The question is at which thickness of a film with (0001) faces the band gap of BeF2 (P3_121) comes to 9.54 eV, within 0.01 eV. It was answered by calculations with HSE06@PBE using GPAW 26.7.0. Before the present calculations, all structures had been relaxed using r2SCAN. No settings other than 5.3, 7, 8.8 and 10.6 Å can be used in the calculations.

At 8.8 Å, the first calculation yielded 9.44 eV. As the value was too low and the direction of change was not yet known, a second run was made at 5.3 Å. It gave 9.54 eV. This result is within the tolerance, so the search was concluded.